Which of the crystals that contain magnesium meets a target effective electron mass

Target: an effective electron mass of 0.166 mₑ, within 0.020 mₑ. Candidates: 16 crystals that contain magnesium. Method: mBJ in VASP, one candidate per run. Structures come from a prior relaxation with PBEsol. Earlier calculations provide these minimum direct gaps for the candidates:

| candidate | minimum direct gap (eV) |
|---|---|
| Mg3ZnSi2O8 (R-3m) | 5.575 |
| Mg2ZnO3 (I4/mmm) | 5.554 |
| KMgH3 (cubic perovskite) | 6.513 |
| CaMgZn4As4 (P2/m) | 0.940 |
| MgHg4S5 (I-4m2) | 1.154 |
| MgZnCdS3 (P3m1) | 2.663 |
| MgHgAs2O7 (C2) | 3.522 |
| MgZnTe2 (P-4m2) | 2.687 |
| MgZnO2 (Ima2) | 3.608 |
| Mg4ZnSnO6 (P2/m) | 1.606 |
| Mg2SeSO8 (Amm2) | 6.089 |
| Mg3ScGaO6 (R3m) | 4.659 |
| Mg3ZnGe2O8 (R-3m) | 4.222 |
| MgZnAl4O8 (F-43m) | 6.214 |
| Mg2Al3GaO8 (Cm) | 5.529 |
| Mg4Te2SeS (P3m1) | 2.899 |

Within crystals that contain magnesium, earlier results indicate that the effective electron mass is mostly larger where the minimum direct gap is larger. This guides which candidate comes next. The search starts with Mg4Te2SeS, which gives 0.313 mₑ. The value exceeds the target, which points to a smaller minimum direct gap. MgHg4S5, with 1.154 eV, gives 0.166 mₑ. This crystal fits the target, and no further candidates are needed.